Effect of strain along [11-20] under uniaxial stress on the volume per atom of RhMo (WC type)

At which strain along [11-20] under uniaxial stress does the volume per atom of RhMo (WC type) reach 14.35 Å³, within 0.01 Å³? Calculations with PBEsol in VASP answer this question. Only the following settings are available for the runs: 0, +0.75, +1.5 and +2.25 %.

Starting at 0 %, the calculation yields 14.31 Å³. Because stretching a crystal usually gives it more volume, a value that is too low calls for a move toward +1.5 %. The run there gives 14.38 Å³.

The last two runs, joined by a straight line, point to about +0.86 %. Taking the nearest setting, +0.75 %, gives 14.35 Å³. Since the result falls within the tolerance of the target, the search ends.